For ZnSnS2 (P-6m2), the density is to be brought to 3.93 g/cm³ within 0.01 g/cm³ by choosing the pressure. Runs use rev-vdW-DF2 in VASP 6.6.1. The available settings are 0, 0.5, 1 and 1.5 GPa, and no others.

The first run, at 0 GPa, gives 3.74 g/cm³. The value so far is too low. Since pressure raises the density, the next setting is 0.5 GPa, on the side this points to. It gives 3.84 g/cm³. A straight line through the two latest points meets the target at roughly 0.95 GPa. Next is 1 GPa, the nearest available, giving 3.93 g/cm³. That is within the tolerance, so the search ends here.